# Search over biaxial strain in the (001) plane for a target isotopically pure lattice thermal conductivity at 300 K of CaSe (rock salt)

The question addressed is at which biaxial strain in the (001) plane the isotopically pure lattice thermal conductivity at 300 K of CaSe (rock salt) reaches 10.1 W/(m K), within 0.2 W/(m K). This is answered by PET-OMat-S calculations in UPET 0.3.1. Runs are possible at -1, 0, +1 and +2 % and at no other settings.

A first run was made at 0 %, giving 14.1 W/(m K). This value is too high, and from a single run the direction of the correction cannot be told, so a second run was made at −1 %. It gave 15.1 W/(m K). Since the last step moved away from the target, a run on the other side, at +1 %, was made and gave 12.1 W/(m K). The linear estimate based on the last two runs is about +2.3 %. Since +2 % is the nearest available setting, it was chosen, giving 10.2 W/(m K). The result lies within the tolerance of the target, and no further runs are made. In total, four runs were required.